Tuning the density of Mg2Zn3O5 (Imm2) through the biaxial strain in the (010) plane

To find the biaxial strain in the (010) plane at which Mg2Zn3O5 (Imm2) attains a density of 4.404 g/cm³, within 0.010 g/cm³, we performed a series of rigid-ion Morse calculations with LAMMPS. Since runs are possible only at 0, +1.2, +2.4 and +3.6 %, the answer is restricted to these values.

At 0 %, the initial run gives 4.556 g/cm³.
It is known that stretching a crystal usually lowers its density. As the current result was too high, this pointed to +1.2 % as the next setting, and the run there gave 4.500 g/cm³.
The straight line defined by the last two results crosses the target at approximately +3.3 %, so the next run was made at +3.6 %, the nearest available setting. It yields 4.378 g/cm³.
Because the values at +1.2 % and +3.6 % lie on either side of the target, the following run was placed at +2.4 %, in between, and gives 4.440 g/cm³.
Between the neighbouring settings +2.4 % and +3.6 % the result passes the target of 4.404 g/cm³, yet neither setting gives a value within the tolerance, so the search concluded without a match. The nearer result belongs to +3.6 % (4.378 g/cm³), and interpolating linearly suggests the target would be met at about +3.1 %.